Which of 13 films that contain selenium has an electron affinity of 4.26 eV, within 0.06 eV? The electron affinity is calculated for one candidate at a time with PBEsol in VASP.

The following values of band gap come from earlier calculations on the candidates.

| candidate | crystal structure | film | band gap (eV) |
|---|---|---|---|
| Sc2GeTe2Se2(010) | Imm2 | 8.6 Å | 0.5 |
| Sn3Te2Se(11-20) | P-3m1 | 8.7 Å | 0.4 |
| Hg6Te5Se(010) | Cm | 13.7 Å | 0.2 |
| MgPbSe2(11-20) | R-3m | 8.1 Å | 1.6 |
| Pb2SeS(11-20) | P3m1 | 7.6 Å | 1.5 |
| CsKSe(110) | half-Heusler | 5.7 Å | 1.8 |
| GeSnTeSe(010) | Cm | 4.2 Å | 0.6 |
| InAgSe2(110) | I-42d | 4.3 Å | 1.8 |
| ZnHg2Te2Se(100) | Imm2 | 8.8 Å | 0.7 |
| In2SeS(100) | Pmn2_1 | 4.0 Å | 1.2 |
| Mg2ZnHgSe4(010) | Cm | 4.2 Å | 2.3 |
| BaSeS3(100) | P2_1/m | 5.4 Å | 1.5 |
| Zr2SeO3(100) | – | 10 Å, Se at the surface | 0.6 |

For films that contain selenium, earlier results suggest that the electron affinity is mostly smaller where the band gap is larger. The choice of candidates follows this trend. The calculation for Zr2SeO3(100), the first candidate, gives 5.08 eV. The result is above the target. The next candidate, In2SeS(100), has a larger band gap of 1.2 eV and gives 4.24 eV. This crystal is the one that was looked for, so the search ends after two runs.